Search over the pressure for a desired band gap of La2YTaO7 (Cmmm)

Which pressure gives La2YTaO7 (Cmmm) a band gap of 3.636 eV, within 0.008 eV? To find out, we ran SCAN calculations in VASP at several settings. Only the settings 0, 2.5, 5, 7.5 and 10 GPa were available for the runs.

The first run, at 0 GPa, gives 3.718 eV. With the first run at the extreme setting and its value too high, there is no room to move outward. The search proceeds with 5 GPa and obtains 3.630 eV. The search is therefore complete after two runs.